We search 11 crystals of space group R3m for an effective hole mass of 0.27 mₑ within 0.01 mₑ, calculating each candidate separately with optB88-vdW in CP2K. We take the crystal structures from relaxations carried out with r2SCAN. The following table lists the band gap for each candidate, taken from earlier calculations.

```
candidate   band gap (eV)
Al3In2P5             1.25
Zn3CdTeSe3           0.73
AlGa4P5              1.66
MgZn4Hg3S8           0.76
AlGa4As5             0.54
ZnCd4Te5             0.64
Zn3CdTe3Se           0.75
Mg3Zn4HgS8           1.74
AlGa4N5              2.05
Ga3In2P5             0.70
NaCNO                4.44
```

This trend holds for crystals of space group R3m in earlier results: as the band gap gets larger, the effective hole mass mostly gets larger. It guides which candidate comes next.

We start with AlGa4N5, whose effective hole mass comes out as 0.45 mₑ. That is too high, so the next candidate has a smaller band gap: Mg3Zn4HgS8, at 1.74 eV. It gives 0.41 mₑ. A linear estimate through the last two results gives a band gap of about 0.66 eV for the target. ZnCd4Te5, at 0.64 eV, comes closest among those left and yields 0.15 mₑ. A straight line through the last two results puts the target at a band gap of about 1.15 eV. Among the remaining candidates, Al3In2P5 comes nearest (1.25 eV), and it gives 0.30 mₑ. The last two results, joined by a straight line, point to a band gap of about 1.13 eV. Of the candidates left, MgZn4Hg3S8 lies closest with 0.76 eV. It gives 0.27 mₑ. This is the crystal the search looks for, so the search stops.